## On the biaxial strain in the (001) plane required for a target volume per atom in ZrTiPb2O6 (I4/m)

The aim is to find the biaxial strain in the (001) plane that brings the volume per atom of ZrTiPb2O6 (I4/m) to 14.1 Å³ within 0.1 Å³, using MACE-MPA-0 calculations performed in MACE. The available runs are restricted to the settings -1.5, 0, +1.5 and +3 %.

A first calculation at 0 % gives 13.6 Å³. As the current value is too low and stretching a crystal usually gives it more volume, the search moves to +3 %. The result there is 14.1 Å³. The value is within the tolerance of the target, so the search stops here, after two runs in total.